One candidate at a time, MACE-MPA-0 calculations in MACE give the longitudinal speed of sound of 11 crystals of space group Cmmm that contain oxygen, with the aim of reaching 6.2 km/s within 0.1 km/s.

The following table lists the mean nearest-neighbour distance of each candidate, taken from earlier calculations.

```
candidate	mean nearest-neighbour distance (Å)
InPO4	1.7855
NbAlO4	1.9578
Bi4TeSO4	2.5349
SrLiNb2O6	2.1368
SiGe2SnO8	1.8741
BaSr2Ta3O9	2.2014
NaTa2O5	2.0898
BaSr2Hf3O9	2.2405
CrIn2TeO8	1.9638
TaSO	2.1942
HgPt3O6	2.0607
```

Since earlier results for crystals of space group Cmmm that contain oxygen show that those with a larger mean nearest-neighbour distance mostly have a lower longitudinal speed of sound, the mean nearest-neighbour distance of each candidate offered a guide to where its longitudinal speed of sound would lie.

For the first candidate, SiGe2SnO8, the calculated longitudinal speed of sound is 8.1 km/s. The result is too high. Turning to a larger mean nearest-neighbour distance, the next candidate is SrLiNb2O6 (2.1368 Å), which gives 7.3 km/s. A straight line through the last two results puts the target at a mean nearest-neighbour distance of about 2.4980 Å. Of the candidates left, Bi4TeSO4 comes nearest (2.5349 Å), and it gives 3.5 km/s. According to a straight line through the last two results, a mean nearest-neighbour distance of about 2.2520 Å should meet the target. The closest of the remaining crystals is BaSr2Hf3O9, with 2.2405 Å, which gives 6.2 km/s. The search ends here, as this crystal is the one that was looked for.